Among 13 crystals that contain oxygen, we seek one with an electronic permittivity of 5.3 (within 0.1). Candidates are calculated singly, with SOGGA in VASP 6.6.1, until one meets this. For each candidate, the band gap is already known from previous calculations. These values are collected below.

```
candidate         structure  band gap (eV)
LiTaO3     cubic perovskite           2.29
RbTaO3     cubic perovskite           2.00
TaAgO3     cubic perovskite           1.58
Y3AlO6                   R3           4.53
Al2O3                  R-3c           6.00
HfSiO4               I4_1md           3.25
HfO2                 rutile           3.90
LiNbO2             P6_3/mmc           1.68
YAlO3                  R-3c           5.01
BaTiO3                  R-3           3.54
BaTiO3                 P4mm           1.82
LaLuO3                P-6m2           1.74
HfSi3O8                Immm           3.51
```

The choice is guided by earlier results for crystals that contain oxygen, in which those with a larger band gap mostly have a lower electronic permittivity.

1. Starting with YAlO3, we obtain an electronic permittivity of 4.3.
2. That is too low, so the next candidate is a crystal with a smaller band gap: HfO2, whose band gap is 3.90 eV. It gives 4.7.
3. Assuming a straight line through the last two results gives an estimated band gap of 2.24 eV. Of the candidates still open, LiTaO3, with 2.29 eV, is closest. It gives 5.3.

The result fits the target, so this is the crystal in question. In all, three runs were made.